Which strain along [010] under uniaxial stress gives Si2Ge (Cm) a mean nearest-neighbour distance of 2.3732 Å? The tolerance is 0.0007 Å. Runs with PBEsol in the unnamed code settle this. The permitted settings are -2, -1, 0, +1 and +2 %. Runs at other settings are not possible.

Starting at −1 % gives a value of 2.3661 Å. It is known that stretching a crystal usually moves its atoms apart. The value reached so far is too low. The next run therefore uses 0 %. Its result is 2.3700 Å. By a linear estimate, the target lies near +0.8 %. The next run uses +1 %, which is nearest. It gives 2.3729 Å. This is close enough to the target. No further runs are needed.